I wanted to find which of 14 crystals that contain germanium has a minimum direct gap of 0.5 eV, within 0.1 eV, calculating the minimum direct gap for one candidate at a time with vdW-DF-cx in SIESTA. I list the candidates with their mean atomic mass, which was available before the search.

| candidate | mean atomic mass (u) |
|---|---|
| GeO2 (P6_222) | 34.9 |
| Ge2SeS (P2_1/m) | 64.1 |
| MgAl2GeN4 (I-4) | 25.9 |
| NbRhGe (half-Heusler) | 89.5 |
| MgGeO2 (P4mm) | 32.2 |
| HfZn4Si2GeN8 (P1) | 42.6 |
| GeSnTe2 (Cm) | 111.6 |
| GeSnO2 (Cm) | 55.8 |
| GeSnO4 (Cmmm) | 42.6 |
| Sc2Ge2S5 (P-3m1) | 43.9 |
| ZrZn4Si2GeN8 (P1) | 37.1 |
| SiGe (P-6m2) | 50.4 |
| Si2GeSn (P-4m2) | 61.9 |
| Si2GeO6 (C222) | 25.0 |

To choose among the candidates, I rely on earlier results for crystals that contain germanium, which show that those with a higher mean atomic mass mostly have a smaller minimum direct gap.

I began with ZrZn4Si2GeN8, whose minimum direct gap I calculated as 2.9 eV. To bring the value down, I picked NbRhGe, with a higher mean atomic mass (89.5 u), and got 1.0 eV. By a linear estimate from the last two results, the target corresponds to a mean atomic mass near 103.3 u. The closest candidate left is GeSnTe2, at 111.6 u. It gave 0.4 eV. With this result inside the tolerance, I have found the crystal, after three runs.